I look among 17 crystals that contain aluminium for one with a minimum direct gap of 3.041 eV, within 0.100 eV. Each candidate is calculated separately with r2SCAN+D3(BJ) in the unnamed code. Earlier calculations give the mean nearest-neighbour distance for each candidate, as listed here.

| candidate | structure | mean nearest-neighbour distance (Å) |
|---|---|---|
| Y3Sc4AlN8 | Pmmm | 2.232 |
| Al4GaP5 | R3m | 2.359 |
| AlGa2In3N6 | Cm | 1.979 |
| AlPSe2S2 | C2 | 2.145 |
| LaYAl2O6 | R32 | 1.983 |
| Al2GaInO6 | R3 | 1.912 |
| AlInO3 | R-3c | 1.935 |
| Al3Ga2InN6 | P31m | 1.916 |
| Al3GaIn4O12 | R3 | 1.936 |
| SrZrAl2O6 | P4/mmm | 1.973 |
| LaLuAl2O6 | P-3m1 | 1.934 |
| AlGa2BN4 | Pmm2 | 1.686 |
| Al2Se5 | C2/m | 2.411 |
| Al3GaIn4S12 | R3 | 2.414 |
| Ga3AlAs4 | P-4m2 | 2.443 |
| YAl4N5 | C2/m | 2.002 |
| AlGa2As2P | P3m1 | 2.400 |

Among crystals that contain aluminium, earlier results show that a larger mean nearest-neighbour distance mostly comes with a smaller minimum direct gap. So I use the mean nearest-neighbour distance to decide which candidate to try. I begin the search with Al2Se5 and obtain 1.773 eV. Too low. The next candidate should have a smaller mean nearest-neighbour distance, so I pick AlPSe2S2 (2.145 Å), which gives 2.108 eV. This is too low, so I take a crystal with a smaller mean nearest-neighbour distance next: SrZrAl2O6, whose mean nearest-neighbour distance is 1.973 Å. It gives 2.757 eV. I draw a straight line through the last two points and read off a mean nearest-neighbour distance of about 1.898 Å. Among those left, Al2GaInO6 (1.912 Å) is nearest, and I get 4.257 eV. This is too high, so I take a crystal with a larger mean nearest-neighbour distance next: Al3GaIn4O12, whose mean nearest-neighbour distance is 1.936 Å. It gives 3.072 eV. That fits 3.041 eV within the tolerance, and the search ends after five runs.